### The formation energy of crystals that contain copper and a search for a target value

Here the question is which of 13 crystals that contain copper has a formation energy of -0.1838 eV/atom, within 0.0300 eV/atom. To answer it, I calculate the formation energy with r2SCAN in GPAW, one crystal at a time.

The table shows the volume per atom of the candidates, taken from earlier calculations.

| candidate | volume per atom (Å³) |
|---|---|
| NiCu2 (Immm) | 11.12 |
| TiTaCuRu (P4mm) | 14.84 |
| Cu2AgPSe4 (I-42m) | 21.87 |
| AlCu2Ag (R3m) | 13.73 |
| Cu3AsS4 (Pmn2_1) | 18.23 |
| Co2CuSn (Heusler) | 12.70 |
| TaCu5 (P6_322) | 12.78 |
| CoCu3 (P6_3/mmc) | 11.56 |
| TiCu4GeSe3S3 (Cm) | 19.98 |
| Al4CuRh (P4/mmm) | 16.56 |
| AlCu (CsCl type) | 12.99 |
| Cd2Cu3AgGe2Te8 (C2) | 29.36 |
| LaAl2Cu3O6 (C2/m) | 12.23 |

Within crystals that contain copper, the earlier data show that a larger volume per atom usually means a lower formation energy. This guides which crystal I look at next. First I calculate Co2CuSn, which gives 0.2321 eV/atom. The result lies above the target. Next I take Al4CuRh, with a larger volume per atom of 16.56 Å³, and obtain -0.3879 eV/atom. From the last two results, a straight line suggests a volume per atom near 15.29 Å³. I take TiTaCuRu, the nearest of those left at 14.84 Å³, and obtain -0.2831 eV/atom. If I draw a straight line through the last two results, the target falls at a volume per atom of about 13.21 Å³. The closest remaining candidate is AlCu, at 12.99 Å³, and it yields -0.1722 eV/atom. This is the crystal I was looking for, so the search ends here.